We look for a crystal among 14 crystals of two elements with a transverse speed of sound of 1.390 km/s. A deviation of up to 0.100 km/s is accepted. Each candidate is calculated separately with MACE at the MACE-MPA-0 level. We already have volumes per atom for all candidates from earlier calculations. They are listed below.

```
candidate           volume per atom (Å³)
YTl3 (Cu3Au type)                  27.28
Zn5Pt3 (Pmm2)                      14.74
Nb2Mo3 (C2/m)                      16.58
IrO2 (Pa-3)                        10.18
CdSe (zinc blende)                 30.30
TiB (rock salt)                    11.38
RhRu3 (P-6m2)                      13.91
PtRu9 (P-6m2)                      14.03
NaH (rock salt)                    14.36
LuAl3 (Cu3Au type)                 18.47
Mn7Co (Cmmm)                       11.13
FeRu7 (Fm-3m)                      13.74
Ta6C5 (C2/m)                       11.95
Nb3Cd (Pm-3n)                      18.53
```

For crystals of two elements, earlier results link volume per atom and transverse speed of sound. As the volume per atom rises, the transverse speed of sound usually falls. The choice follows that link.

1. For NaH, the first candidate, we get 3.446 km/s.
2. Above target. The next choice is YTl3, with a larger volume per atom of 27.28 Å³. Its result is 1.424 km/s.

With 1.424 km/s, YTl3 is close enough to 1.390 km/s. We stop here after two runs.